**Searching crystals of space group P3m1 for a target bulk modulus**

This section identifies which of 12 crystals of space group P3m1 has a bulk modulus of 67 GPa, within 8 GPa. We calculated candidates one by one with PET-OMat-S in UPET 0.3.1.

The table below lists the volume per atom of each candidate from earlier calculations.

| candidate | volume per atom (Å³) |
|---|---|
| Y2AlInN4 | 15.9 |
| NiPtRu2 | 13.6 |
| Co5Ni2Pt3 | 12.6 |
| VGaGeC | 15.5 |
| TiTa2WC2N2 | 10.9 |
| MgCdCu2O4 | 13.0 |
| AlIn5P6 | 25.4 |
| AlGa2As3 | 23.7 |
| La2MgAu2Sn | 26.8 |
| Si4GeC | 17.3 |
| MgHgTeSe | 31.9 |
| ScInPN | 19.8 |

For crystals of space group P3m1, earlier results show that the bulk modulus is mostly lower where the volume per atom is larger. The search made use of this. For MgHgTeSe, the first candidate, the bulk modulus is 37 GPa. The result falls short of the target. La2MgAu2Sn, with its smaller volume per atom of 26.8 Å³, gives 56 GPa. A linear estimate places the target near a volume per atom of 23.8 Å³. The closest remaining candidate is AlGa2As3, with 23.7 Å³, which gives 62 GPa. Its value matches 67 GPa within the tolerance, so this crystal is the one we looked for.